The task is to find which of 13 crystals of space group P3m1 has a maximum zone-centre phonon frequency without LO shift of 421 cm⁻¹, within 20 cm⁻¹. The maximum zone-centre phonon frequency without LO shift is calculated for one candidate at a time with PET-MAD-S 1.6+D3(BJ) in UPET.

Earlier calculations give the mean nearest-neighbour distance of each candidate, listed in the table below.

<table>
<tr><th>candidate</th><th>mean nearest-neighbour distance (Å)</th></tr>
<tr><td>Al2GaAs3</td><td>2.443</td></tr>
<tr><td>MgBeHgS3</td><td>2.291</td></tr>
<tr><td>Al2SbAs</td><td>2.513</td></tr>
<tr><td>TiAsCl</td><td>2.489</td></tr>
<tr><td>Sn4Se3S5</td><td>2.620</td></tr>
<tr><td>Mo2Te3Se</td><td>2.660</td></tr>
<tr><td>Ga2InAs3</td><td>2.483</td></tr>
<tr><td>AsTeI</td><td>2.877</td></tr>
<tr><td>In2TeSe</td><td>2.741</td></tr>
<tr><td>AlGaInP3</td><td>2.382</td></tr>
<tr><td>AlInP2</td><td>2.404</td></tr>
<tr><td>Al2PN</td><td>2.015</td></tr>
<tr><td>Al3Sb2As</td><td>2.556</td></tr>
</table>

Earlier results for crystals of space group P3m1 show that those with a larger mean nearest-neighbour distance mostly have a lower maximum zone-centre phonon frequency without LO shift. This guides which candidate to try next. We start with In2TeSe, which gives 219 cm⁻¹. Too low, so we choose a smaller mean nearest-neighbour distance. The next candidate is TiAsCl (2.489 Å), which gives 339 cm⁻¹. A linear estimate based on the last two results points to a mean nearest-neighbour distance of about 2.317 Å. The nearest candidate still available is MgBeHgS3, with 2.291 Å. It gives 638 cm⁻¹. The linear estimate from the last two results is a mean nearest-neighbour distance of about 2.435 Å. We take Al2GaAs3, the nearest candidate left with 2.443 Å, and obtain 384 cm⁻¹. Fitting a straight line to the last two results places the target at a mean nearest-neighbour distance of about 2.421 Å. AlInP2, at 2.404 Å, is the closest of those left, and its result is 416 cm⁻¹. Its result is within the tolerance, so the search stops here with this crystal as the answer.